The task: find, among 13 crystals that contain manganese, a crystal whose net spin moment per atom is 0.6 μB within 0.1 μB. We run LDA in CP2K 2026.2, one candidate at a time. We used structures already relaxed with PBE and did not relax them again.

For each candidate, the density of states near the Fermi level is already known from earlier calculations, as listed here.

| candidate | DOS within 0.2 eV of the Fermi level (states/eV per atom) |
|---|---|
| Mn3Fe3Sn2 (P-6m2) | 0.99 |
| Mn6GaBi (P-6m2) | 1.05 |
| MnCd2Cu (P4/mmm) | 0.57 |
| Mn3Ni3AsP2 (P-6) | 0.76 |
| Mn6AlGaC2 (Fm-3m) | 0.99 |
| MnNi2Ge (Heusler) | 0.64 |
| Mn3Ni3BiP2 (P-6) | 0.76 |
| MnFeNi2 (I-4m2) | 0.69 |
| Sc2MnSiN4 (P-6m2) | 0.20 |
| Mn2AlSb (P2_1) | 0.59 |
| Mn2FeSn (Ama2) | 1.07 |
| Mn6SnBi (P-6m2) | 1.01 |
| Mn3Ni3GeP2 (P-6) | 0.63 |

The choice follows a trend seen for crystals that contain manganese. Earlier results show that a higher density of states near the Fermi level mostly comes with a larger net spin moment per atom. The first calculation, for Mn2FeSn, gives a net spin moment per atom of 1.6 μB. Since that is too high, we choose Mn2AlSb, with a lower density of states near the Fermi level of 0.59 states/eV per atom, and obtain 1.1 μB. That is too high, so the next pick has a lower density of states near the Fermi level: Sc2MnSiN4, at 0.20 states/eV per atom. It gives 0.6 μB. This is the crystal we were after, found after three runs.